# Locating a given bulk modulus among crystals of space group P2_13

Among 11 crystals of space group P2_13, a crystal with a bulk modulus of 117.7 GPa, to within 5.0 GPa, was sought. Candidates were calculated one after another with r2SCAN, using the unnamed plane-wave code. The following table records the volume per atom of the candidates, taken from calculations made earlier.

\begin{tabular}{lr}
\hline
candidate & volume per atom (Å³) \\
\hline
ZrSO & 15.618 \\
RuSi & 13.018 \\
OsPb & 19.086 \\
NiSi & 11.126 \\
ZrTeO & 18.709 \\
IrSi & 13.246 \\
CoSi & 10.526 \\
RhSi & 12.832 \\
HfSO & 15.277 \\
SnSO & 15.671 \\
RuGe & 14.296 \\
\hline
\end{tabular}

For crystals of space group P2_13, previous results indicated that the volume per atom and the bulk modulus mostly moved in opposite directions, those with a larger volume per atom having a lower bulk modulus. This informed the selection. For ZrSO, the first candidate, the calculated bulk modulus was 142.8 GPa. As the value exceeded the target, the next candidate was SnSO, whose volume per atom was larger at 15.671 Å³. The result was 114.7 GPa. This crystal satisfied the requirement of 117.7 GPa, and the search closed after two runs.